Target: a volume per atom of 12.22 Å³ for TaNbCo4 (F-43m), within 0.01 Å³. Setting: strain along [001] under uniaxial stress. Method: PBEsol in GPAW. The available settings are limited to -1, 0, +1 and +2 %.

We start at 0 %, which gives 12.27 Å³. -1 % comes next, because the value is too high and stretching a crystal usually gives it more volume. This run gives 12.22 Å³. This is close enough to 12.22 Å³, and the search ends.